**Target volume per atom of CaC2 (I4/mmm) and the pressure that yields it**

We search for the pressure at which the volume per atom of CaC2 (I4/mmm) reaches 14.58 Å³ within 0.10 Å³, using r2SCAN+D3(BJ) calculations in GPAW 26.7.0. The available settings are limited to 0, 5, 10, 15 and 20 GPa.

Our starting point is 20 GPa, with a result of 12.73 Å³.

The current value is too low. Since pressure lowers the volume per atom, the next run uses 10 GPa and gives 13.85 Å³.

A straight line through the last two runs reaches the target at about 3.5 GPa. The nearest available setting is 5 GPa, which gives 14.62 Å³.

The search ends at 5 GPa, which gives 14.62 Å³ and thus meets the target.